# Selection of crystals of four elements with a given formation energy

The aim is to find, among 14 crystals of four elements, one with a formation energy of -0.78 eV/atom within 0.10 eV/atom. Candidates are calculated one after the other with PBE in CP2K. Earlier calculations give the volume per atom for every candidate, as shown in the following table.

| candidate | structure | volume per atom (Å³) |
|---|---|---|
| AlGaInAs3 | Imm2 | 25.680 |
| HfNbAlC | P-3m1 | 15.719 |
| HfTi2VSi4 | Pmmm | 15.021 |
| La2PdPtBi2 | R3m | 28.494 |
| YPb2BiO6 | Fm-3m | 16.017 |
| Zr4ZnPbC2 | P-6m2 | 18.213 |
| Zr2SiGeO8 | I-4 | 10.501 |
| BaCaTi2O6 | Amm2 | 12.775 |
| Ga5InSb2As4 | Pm | 26.992 |
| Al3GaIn2Sb6 | C2 | 32.384 |
| LuCo2SiGe | I4mm | 14.783 |
| TlBiTeSe | P4/mmm | 31.771 |
| Sr2ZrSnO6 | I4/m | 14.188 |
| Au2AsPO8 | C2 | 15.983 |

Among crystals of four elements, a larger volume per atom has mostly gone with a higher formation energy in earlier results, and the search uses this as a guide. We start with Sr2ZrSnO6, which gives -2.71 eV/atom. This lies below the target. With its larger volume per atom of 28.494 Å³, La2PdPtBi2 is calculated next and gives -0.98 eV/atom. A straight line through the last two results puts the target at a volume per atom of about 30.148 Å³. Of the remaining candidates, TlBiTeSe comes nearest (31.771 Å³) and gives -0.26 eV/atom. After three runs, the search was closed without finding the sought crystal. The results indicate that a match requires volume per atom from 28.494 Å³ to 31.771 Å³. None of the candidates not yet computed lies within these bounds. The best result was -0.98 eV/atom, obtained for La2PdPtBi2.